Among 11 crystals of space group P-43m, a crystal is sought whose elastic constant C11 equals 82 GPa to within 5 GPa. Candidates are calculated one after the other with GFN1-xTB in tblite 0.8.0.

Earlier calculations provide the volume per atom for each candidate, as given in the following table.

```
candidate  volume per atom (Å³)
AlB3P4                     14.3
GaB3P4                     14.6
Si3SnC4                    11.7
Ge3Sn5                     29.6
SiGe7                      24.0
Al4SbP3                    22.1
Al4As3P                    21.5
In4AsP3                    26.9
TaSi3Ge4                   22.9
Ga3AlAs4                   23.4
Ga3BAs4                    21.0
```

Earlier results for crystals of space group P-43m show that those with a larger volume per atom mostly have a lower elastic constant C11. This guides the choice of candidates.

The first crystal calculated is Al4As3P, with the result 94 GPa. As the value exceeds the target, the next candidate is chosen with a larger volume per atom. This is TaSi3Ge4 (22.9 Å³), which yields 96 GPa. The result for TaSi3Ge4 does not follow the rule of thumb, as it moved away from the target. The volume per atom is therefore not all that matters, and the search is continued. Since the value is too high, a candidate with a larger volume per atom follows, namely SiGe7 with 24.0 Å³. The calculation gives 104 GPa. The result for SiGe7 moved away from the target, contrary to the rule of thumb, so the volume per atom is evidently not the only factor. The search continues. With the value too high, In4AsP3 is chosen next for its larger volume per atom of 26.9 Å³. Its result is 84 GPa. This identifies the crystal sought, after four runs.